Finding the strain along [111] under uniaxial stress that gives InSb (zinc blende) a chosen volume per atom

The aim is to find the strain along [111] under uniaxial stress that gives InSb (zinc blende) a volume per atom of 34.90 Å³, to within 0.03 Å³. Runs with PBEsol in VASP settle the question. Runs are available only at the following settings: -1.2, 0, +1.2 and +2.4 %.

The first calculation is done at 0 % and comes out at 34.68 Å³. At this point the value is too low. We know that stretching a crystal usually gives it more volume. Following that, the next choice is +1.2 %, and the result is 34.89 Å³. That is within the tolerance, so the search ends here.